Our goal: tune the share of Br replaced by Cl until the refractive index of LiBr (rock salt) comes to 1.755, to within 0.007. Each run is a PBEsol calculation done in Quantum ESPRESSO. The settings we can run are 0, 25, 50, 75 and 100 %, and those are the only ones available to us.

At 50 %, our first calculation comes out at 1.819.

That is too high, and from one run we can't tell which way to go. So we try 25 % as well, which gives 1.853.

The linear estimate from the last two runs is about 97 %. We take 100 %, the nearest setting we have, which gives 1.753.

Close enough, so no further runs are needed.